## Minimum direct gap of AuCl (single layer) as a function of biaxial strain in its plane

Calculations with PBE in CP2K are used to find the biaxial strain in its plane at which AuCl (single layer) has a minimum direct gap of 2.190 eV, within 0.004 eV. No settings other than -1, -0.5, 0, +0.5 and +1 % can be used for runs.

A value of 2.212 eV results from the initial run at 0 %. This is too high, and one run does not show which way to go, so a second run is made at -1 %. It gives 2.171 eV. A straight-line estimate through the last two points gives about -0.54 %. The nearest available setting is -0.5 %, and it yields 2.191 eV. The tolerance is met, and the search is concluded after three runs.